The volume per atom of B2PN (P3m1) is to be brought to 8.69 Å³, within 0.01 Å³, by adjusting the strain along [1-100] under uniaxial stress. Each run is a PBEsol calculation in VASP. Calculations are available at the following settings only: 0, +0.8, +1.6 and +2.4 %.

Starting at +1.6 %, one obtains 8.79 Å³.

Given that stretching a crystal usually gives it more volume, a value that is too high points towards 0 %. The run at that setting gives 8.69 Å³. This falls within the tolerance of the target, so the search ends.